At which biaxial strain in the (10-10) plane does the density of BaZrPI (R3m) reach 5.83 g/cm³, within 0.01 g/cm³? Calculations with PBEsol in VASP answer this. Calculations are available only at the following settings: -2.4, -1.6, -0.8 and 0 %.

A first calculation at 0 % yields 5.69 g/cm³. The value so far is too low. Since stretching a crystal usually lowers its density, the next setting lies on the side that corrects this, and it is -0.8 %. It gives 5.74 g/cm³.

The last two runs, joined by a straight line, point to roughly -2.24 %. At -2.4 %, the nearest available setting, the result is 5.83 g/cm³. The result meets the target of 5.83 g/cm³ within the tolerance, which ends the search after three runs.